The aim is to find, among 9 films that contain chlorine, one with an ionisation energy of 5.35 eV to within 0.06 eV. Each candidate is calculated in turn with PBEsol in the unnamed code.

Earlier calculations already provide the band gap for every candidate, listed here.

```
candidate           crystal structure                               film  band gap (eV)
LiCuBrCl(11-20)                  P3m1                              3.9 Å           2.52
Cs2TiBr3Cl3(11-20)                R3m                              3.7 Å           2.00
CuCl(110)                 zinc blende                              5.6 Å           1.43
PbClF(100)                     P4/nmm                             10.2 Å           3.44
LiCl(110)                   rock salt                             14.3 Å           5.20
LiAgCl2(10-10)                   R-3m                              7.5 Å           2.25
Si3SnCl(100)                        –  13 Å, H-capped, Cl at the surface           0.68
Cd2H2BrClO2(11-20)               P3m1                              7.4 Å           2.81
Sr2FeClO3(100)                 P4/nmm                              3.9 Å           0.60
```

Candidates are chosen using a trend seen in earlier results for films that contain chlorine. Those with a larger band gap mostly show a higher ionisation energy. First, LiAgCl2(10-10): the result is 6.38 eV. This is too high, so the next candidate has a smaller band gap: Sr2FeClO3(100), with 0.60 eV. It gives 4.48 eV. From the last two results, a linear estimate points to a band gap of roughly 1.36 eV. Among those left, CuCl(110) is closest with 1.43 eV. It returns 5.32 eV. This crystal falls within the tolerance and is therefore the match. The search took three runs.